We want the biaxial strain in the (001) plane at which HfTiO4 (I-4m2) has an in-plane stress of −5.1 GPa, to within 0.7 GPa. To find it we run PET-MAD-S 1.6 in UPET at several settings. Calculations can be done at -2.4, -1.2, +1.2 and +2.4 %, and at no other setting.

At −2.4 % the result is −6.6 GPa. The value so far is too low. Since more stretching needs more tensile stress, the next setting to try is −1.2 %, which gives −3.3 GPa. The search ends without a match. The target of −5.1 GPa lies between the results for −2.4 % and −1.2 %, which are neighbouring settings, but neither result is within the tolerance. The closer one is −2.4 %, with −6.6 GPa. A straight line between the two results reaches the target at about −1.9 %.